**Search among crystals with the cubic perovskite structure for a crystal with a specified elastic constant C12**

We searched 13 crystals with the cubic perovskite structure for a crystal whose elastic constant C12 equals 101 GPa to within 6 GPa, calculating one candidate at a time with MACE-MPA-0 in MACE. The table below gives the mean nearest-neighbour distance for each candidate, as obtained in previous calculations.

```
candidate  mean nearest-neighbour distance (Å)
CsMnF3                                   2.387
NbPbO3                                   2.229
BaRuO3                                   2.200
MgTaO3                                   2.159
YGaO3                                    2.080
CsPbBr3                                  3.255
SrNbO3                                   2.208
SrTaO3                                   2.199
KTaO3                                    2.182
SnSiO3                                   2.021
GeSiO3                                   1.962
SiPbO3                                   2.042
CaSiO3                                   1.950
```

For crystals with the cubic perovskite structure, previous results indicated that a larger mean nearest-neighbour distance was mostly accompanied by a lower elastic constant C12. This trend was used to choose the next candidate.

1. The first candidate was SrNbO3, for which the elastic constant C12 came out as 90 GPa.
2. Since the value fell short of the target, the next candidate had a smaller mean nearest-neighbour distance. This was MgTaO3 (2.159 Å), which gave 106 GPa.

The calculation for MgTaO3 gave 106 GPa, which met the target of 101 GPa.